Which of 12 crystals of space group P4/mmm has a Debye temperature of 451.9 K, within 20.0 K? To answer this, the Debye temperature was calculated one candidate at a time using PET-OMat-S in UPET. For each of the candidates, the mean nearest-neighbour distance had already been calculated previously, and the values are listed below.

```
candidate    mean nearest-neighbour distance (Å)
Sr2VSbO6                                    2.16
MnFe2CoPt2                                  2.58
LaSn2Pb                                     3.43
TiCrC2                                      2.11
CoPtSi4                                     2.36
Na2BrCl                                     2.94
Ti2RhRu                                     2.68
Ti2CrAl12Mo                                 2.70
Ca2TiMnO6                                   2.06
MnGa2Ru                                     2.62
Ga2Cu                                       2.56
K2TiMoO6                                    2.10
```

The choice of candidates was guided by earlier results for crystals of space group P4/mmm, which show that those with a larger mean nearest-neighbour distance mostly have a lower Debye temperature.

The first calculation was done for TiCrC2, and the result is 818.2 K. This is too high, so the next candidate should have a larger mean nearest-neighbour distance: Ti2CrAl12Mo, with a mean nearest-neighbour distance of 2.70 Å, which gives 606.3 K. Because the last result is too high, Na2BrCl was taken next, as its mean nearest-neighbour distance of 2.94 Å is larger, and the calculation gives 247.7 K. Over three runs, no crystal with the desired properties turned up. According to the guiding rule and the values computed along the way, the mean nearest-neighbour distance of the wanted crystal ought to lie between 2.70 Å and 2.94 Å, but none of the remaining candidates does. The nearest value we reached was Ti2CrAl12Mo's, at 606.3 K.